This search looks for the pressure at which the Fermi velocity of Cd2AsCl (R-3m) equals 6.20 ×10⁵ m/s within 0.03 ×10⁵ m/s. Each run is a PBE calculation in CP2K. The available settings are 0, 2, 4 and 6 GPa. I cannot run the calculation at any other value.

The first run, at 0 GPa, gives 5.62 ×10⁵ m/s. Run one was made at the extreme setting and fell short of the target. With the remaining settings all on one side, 4 GPa came next. Its result was 6.03 ×10⁵ m/s.

A straight line through the last two runs reaches the target at about 5.7 GPa. The nearest available setting is 6 GPa, which gives 6.19 ×10⁵ m/s. With that, the target is met and no further runs are needed.